# Progress report: biaxial strain in the (001) plane and the volume per atom of Zn5TeSeS3 (Imm2)

This part concerns Zn5TeSeS3 (Imm2). Using WC calculations in SIESTA, I search for the biaxial strain in the (001) plane at which its volume per atom is 21.048 Å³, give or take 0.010 Å³. For this question I am limited to the settings -1.5, -1, -0.5 and 0 %, and I cannot place runs between them.

I started at 0 %, which gives 21.258 Å³.

The value so far was too high. Since stretching a crystal usually gives it more volume, I moved to -1 %, on the side this points to, and obtained 21.126 Å³.

The linear estimate from the last two runs is about -1.59 %. At -1.5 %, the nearest setting I can use, the result is 21.045 Å³.

With that, the target of 21.048 Å³ is met within the tolerance, after three runs in total.